Finding the uniaxial strain along x at which CuAu (P4/mmm) reaches a target shortest interatomic distance

Calculations with PBEsol in the unnamed plane-wave code are used to find the uniaxial strain along x at which the shortest interatomic distance of CuAu (P4/mmm) equals 2.661 Å within 0.002 Å. Only the settings -3, -2.5, -2, -1.5, -1, -0.5, 0, +0.5, +1, +1.5, +2, +2.5 and +3 % are available for calculation, and no values in between can be run.

First, +1.5 %: the run gives 2.691 Å. It is known that stretching a crystal usually moves its atoms apart. Because the current value is too high, the next run used -1.5 % and obtained 2.669 Å. Drawing a straight line through the last two results puts the target near -2.59 %. The run at -2.5 %, the nearest setting, gives 2.662 Å. That result is within the tolerance, and the search stops after three runs.